Y2HfTiO7 (Cm), lattice parameter b. Want 3.70 Å, within 0.01 Å. Will scan pressure. r2SCAN calculations in the unnamed plane-wave code. Settings are limited to 0, 2.5, 5 and 10 GPa. Other values cannot be run.

Run 1, at 0 GPa, gives 3.73 Å.

Value too high at this point. Pressure usually shortens the lattice parameters, so we try 5 GPa next. The run gives 3.70 Å. This meets the target of 3.70 Å. Done after two runs.